### Selecting one of the crystals that contain neodymium by its net spin moment per atom

I want to find which of the 14 crystals that contain neodymium reaches a net spin moment per atom of 0.60 μB, within 0.05 μB. To answer this I calculate one candidate at a time with PBE in VASP. For each candidate, the density of states near the Fermi level is known from earlier calculations:

| candidate | structure | DOS within 0.2 eV of the Fermi level (states/eV per atom) |
|---|---|---|
| LaNd | R-3m | 2.74 |
| NdO | P6_3/mmc | 2.49 |
| NdNiO3 | cubic perovskite | 1.66 |
| NdCoB2 | Pmn2_1 | 1.40 |
| LiNdHg2 | Heusler | 2.10 |
| NdB6 | Pm-3m | 1.99 |
| NdAuIrSi3 | P-6m2 | 1.07 |
| NdAlSi | I4_1md | 1.34 |
| Ca2NdIn | Heusler | 2.36 |
| NdSe | rock salt | 2.14 |
| NdGaGe | P-6m2 | 1.44 |
| NdFe3B4 | Pm | 0.87 |
| NdNi2Ge2 | I4/mmm | 1.96 |
| NdFe2Sb2 | I4/mmm | 1.48 |

I picked the candidate using earlier results for crystals that contain neodymium, where the net spin moment per atom is mostly larger when the density of states near the Fermi level is higher.

The first candidate is NdO, with a net spin moment per atom of 1.93 μB.

Above the target, so next comes NdAuIrSi3, whose density of states near the Fermi level is lower at 1.07 states/eV per atom. It gives 0.57 μB.

That is within tolerance of the target, so this is the crystal the search was for.